The question is at what share of Au replaced by Rh the density of Au (fcc) equals 17.579 g/cm³, give or take 0.300 g/cm³. Each run is an LDA calculation in SIESTA 5.4.2. The available settings are 0, 25, 50, 75 and 100 %, and no others.

The search begins at 25 %, with a result of 18.210 g/cm³. The value is above the target. To see which way the setting acts, we try 50 % and get 16.716 g/cm³. No setting meets the target. 25 % and 50 % are neighbours, and 17.579 g/cm³ lies between their results, but neither is within the tolerance. The closest is 25 %, at 18.210 g/cm³. A straight line between the two reaches 17.579 g/cm³ at about 36 %.